Question: which of 9 crystals of space group Cm has a band gap of 3.103 eV, within 0.100 eV? Method: PBE in Quantum ESPRESSO, one candidate per run. The formation energies of the candidates come from earlier calculations. They are as follows.

| candidate | formation energy (eV/atom) |
|---|---|
| LiZrTiBiO6 | -2.476 |
| TaNb5W6 | -0.052 |
| Al2Ga3InAs6 | -0.362 |
| B8PN7 | -0.865 |
| Si2GeC5 | 0.270 |
| MgH4BrClO2 | -1.305 |
| Lu4Te3O3 | -2.422 |
| Al2Ga5InAs8 | -0.348 |
| Ge2Bi2Te5 | -0.113 |

Within crystals of space group Cm, the band gap is mostly smaller where the formation energy is higher. Earlier results show this trend. It guides which candidate comes next.

The first run is for Si2GeC5. Its band gap is 1.196 eV.

The result is below the target. The next candidate should have a lower formation energy. B8PN7, at -0.865 eV/atom, gives 0.774 eV.

The run for B8PN7 went the wrong way. The formation energy evidently does not settle the outcome by itself. Since the value lies below the target, Lu4Te3O3 follows, with its lower formation energy of -2.422 eV/atom. It yields 1.002 eV.

The value falls short. Moving to a lower formation energy, the next candidate is LiZrTiBiO6 (-2.476 eV/atom). It gives 3.056 eV.

The search ends with this crystal, after four runs. Its result is within the tolerance.